The target is an ionisation energy of 4.7 eV, within 0.2 eV, among 15 films that contain oxygen. Calculations with PBE in CP2K 2026.2 were done for one candidate at a time. For each of the candidates, the mean nearest-neighbour distance is known from previous calculations. These values are given below.

```
candidate	crystal structure	film	mean nearest-neighbour distance (Å)
ZnO(001)	rock salt	6.4 Å	2.15
NbNO(100)	I4_1md	7.8 Å	1.92
SiO2(110)	rutile	6.0 Å	1.71
BiVO4(001)	I4_1/a	11.8 Å	1.84
ZrTiO4(010)	P2/c	11.0 Å	1.92
Sr2ZnWO6(010)	P2_1/c	8.4 Å	1.99
TaAlO4(110)	C2/m	7.2 Å	1.80
CaO(001)	–	14 Å, Ca at the surface	2.39
YTaO4(010)	P2_1/c	9.9 Å	1.95
SiGeO4(010)	Cmmm	12.3 Å	1.82
SrO(001)	rock salt	7.8 Å	2.56
HfO2(101)	P4_2/nmc	11.9 Å	2.04
ScAlO3(001)	Pnma	7.5 Å	1.92
ScTaO4(100)	Cmmm	10.1 Å	1.94
GeO2(001)	rutile	4.3 Å	1.80
```

For films that contain oxygen, earlier results suggest that a larger mean nearest-neighbour distance usually goes with a lower ionisation energy. This trend helped to decide which candidate to try next.

For the first candidate, HfO2(101), the ionisation energy is 6.9 eV. Since the result is too high, I moved to CaO(001), whose mean nearest-neighbour distance is larger at 2.39 Å, and this gives 4.0 eV. The value is below the target, so the next candidate has a smaller mean nearest-neighbour distance. This is ZnO(001) (2.15 Å), which gives 5.2 eV. The closest result obtained was 5.2 eV, for ZnO(001). According to the trend in the results and the guiding rule, a mean nearest-neighbour distance between 2.15 Å and 2.39 Å would be needed, but no candidate left to try had a value in that range, and so the search was brought to an end at this point.